# Worked example: the biaxial strain in the (100) plane at which SrSnO3 (I4/mcm) reaches a given band gap

We wish to know the biaxial strain in the (100) plane at which the band gap of SrSnO3 (I4/mcm) comes to 1.988 eV, give or take 0.030 eV. Calculations with PBEsol, carried out in VASP, will settle the question. It should be borne in mind that the computations are limited to -3, -1.5, 0, +1.5 and +3 %.

Starting at 0 %, the result is 1.824 eV. The value is below the target. One run alone does not show the direction to move in, so we try −3 % next and obtain 2.086 eV. A linear estimate from the last two runs puts the target at roughly −1.9 %. The nearest setting we can use is −1.5 %, and there the result is 1.983 eV. The value is now close enough to 1.988 eV, and no further runs are needed.